The task was to find the biaxial strain in the (110) plane that brought the strain normal to the plane of Ta6SiGe (Pm-3) to −1.065 %, within 0.100 %. Calculations were done with PBEsol in Quantum ESPRESSO 7.5. The available runs covered -1, -0.5, +0.5 and +1 % and no other settings.

The first run, at −1 %, gave 0.979 %.

The value was too high. Since a crystal that is stretched in a plane usually gets thinner across it, the next run used +0.5 %, which gave −0.504 %.

From a straight line through the last two points, the target lay at about +1.07 %. The run at +1 %, the nearest setting, gave −1.014 %.

This met the target of −1.065 % within the tolerance after three runs in total.